We look for an ionisation energy of 5.75 eV, to within 0.10 eV, among 11 films that contain germanium, calculating the candidates one by one with HSE06 in VASP. The geometries were not relaxed in this step, but earlier with PBE.

Before starting, we gather the band gaps of the candidates from earlier calculations, as shown in the table below.

```
candidate	crystal structure	film	band gap (eV)
Sc2GeTe4(100)	I-4m2	8.9 Å	1.17
TiGe2O6(001)	C2	5.9 Å	4.43
SiGe5(11-20)	P3m1	4.0 Å, H-capped	2.63
SiGeSn(010)	Cm	6.3 Å, H-capped	2.04
SiGe3(11-20)	P3m1	6.0 Å, H-capped	2.62
SiGe(11-20)	P-3m1	4.0 Å, H-capped	3.43
ZnGeP2(110)	I-42d	9.7 Å	1.41
Si4GeSn(010)	Imm2	6.1 Å, H-capped	1.80
Ge2N2O(010)	Cmc2_1	8.8 Å	2.95
GeSn(010)	Imm2	7.2 Å, H-capped	0.67
Ge3N4(0001)	P6_3/m	4.7 Å	1.31
```

Among films that contain germanium, a larger band gap has mostly gone together with a higher ionisation energy in earlier results. This helps us decide which candidate to try.

Ge2N2O(010) goes first, with an ionisation energy of 7.43 eV. The value is too high. ZnGeP2(110) has a smaller band gap, namely 1.41 eV, so it comes next, giving 5.80 eV. This crystal meets the target of 5.75 eV within the tolerance, which ends the search after two runs.